In this exercise we ask at which strain along [0001] under uniaxial stress the minimum direct gap of Ba3SrNb2O9 (P-3m1) reaches 3.02 eV, within 0.01 eV. We answer it with PBE calculations in SIESTA. Before these calculations, the crystal structures had been relaxed with PBEsol. Only the settings -2, -1, 0, +1 and +2 % are open to us, so we work with these.

We start at 0 %. The result is 3.00 eV.

The value is below the target, but a single run does not show the direction. A second run at +2 % gives 3.04 eV.

Using a linear estimate through the last two points gives about +1.0 %. The nearest setting is +1 %, and there the value is 3.02 eV.

That is within the tolerance of the target, so no further runs are needed.